### Screening crystals of space group C2/m by effective hole mass

Among 9 crystals of space group C2/m, the target is an effective hole mass of 0.35 mₑ to within 0.03 mₑ. Calculations use PBEsol in FLEUR MaX-R8.1 and treat one candidate at a time. Before the property calculations, each structure was relaxed with r2SCAN. The table below lists the minimum direct gap of every candidate, taken from earlier calculations.

```
candidate  minimum direct gap (eV)
LaSc4InN6                     1.37
Sc4AlInN6                     1.60
Li2YScS4                      1.80
Li2ScAsS4                     1.82
Mg5Zn2O7                      3.63
Li2ScSbS4                     1.37
Li2ScBiS4                     1.80
Sc6AlInN8                     0.54
Lu2ScAlO6                     3.82
```

Within crystals of space group C2/m, earlier results link a larger minimum direct gap to a larger effective hole mass in most cases. Candidates are chosen with this in mind.

Candidate 1, Sc4AlInN6, yields 0.49 mₑ.

Too high. Next is LaSc4InN6, whose minimum direct gap is smaller at 1.37 eV. Result: 0.56 mₑ.

Against expectation, LaSc4InN6 moves the result away from the target. The minimum direct gap is therefore not the only factor, and further candidates follow. To bring the value down, Sc6AlInN8 is chosen for its smaller minimum direct gap of 0.54 eV. It yields 0.36 mₑ.

The search therefore ends: this is the crystal sought.